## Search over share of Zn replaced by Mg for a wanted maximum zone-centre vibration frequency of Zn3SiO5 (P4/nmm)

The question was at which share of Zn replaced by Mg the maximum zone-centre vibration frequency of Zn3SiO5 (P4/nmm) reaches 983.0 cm⁻¹, within 0.9 cm⁻¹. It was answered by calculations with SevenNet-l3i5 in SevenNet. No runs can be made at settings other than 33.3, 66.7, 83.3 and 100 %.

First, a run at 66.7 % was made, giving 971.8 cm⁻¹. Too low a value was obtained, and one run does not show which way to go. A second run at 83.3 % gave 980.3 cm⁻¹.

The step brought the value closer, but not close enough, so 100 % was tried next, further in the same direction. It gave 982.5 cm⁻¹. With this result the target of 983.0 cm⁻¹ is reached within the tolerance, and the search was ended after three runs.